Among 13 crystals of space group R3m, one is to be found whose transverse speed of sound equals 3.467 km/s within a tolerance of 0.060 km/s. The candidates are calculated one after another, with PET-OMat-S in UPET.

The mean nearest-neighbour distance of each candidate is known from earlier calculations and is listed in the table below.

```
candidate    mean nearest-neighbour distance (Å)
ZrHf4CN4                                  2.2651
In3B2As5                                  2.3508
Al8SbAs2P5                                2.4129
Li2CdSiGe2                                2.5624
Li2MnCo3O8                                1.8960
GaIn4As3P2                                2.5817
Al2Ga3As4P                                2.4531
Mg4Cd4Se3S5                               2.5357
Ga8SbAs2P5                                2.4127
In8SbAs2P5                                2.6092
Ge2SnN4                                   2.0019
Al7Sb2As2P3                               2.4614
Sr3VMnO8                                  1.8986
```

Earlier results for crystals of space group R3m show a tendency for a larger mean nearest-neighbour distance to go with a lower transverse speed of sound, and this tendency guides the search. The search is begun with Li2CdSiGe2, for which 2.306 km/s is obtained. The value lies below the target. A candidate with a smaller mean nearest-neighbour distance is therefore needed, and Ge2SnN4, with 2.0019 Å, is calculated, giving 4.281 km/s. A straight line through the last two results puts the target at a mean nearest-neighbour distance of about 2.2329 Å. Of the remaining candidates, ZrHf4CN4 comes nearest (2.2651 Å), and it gives 3.456 km/s. The crystal sought has thus been found, after three runs.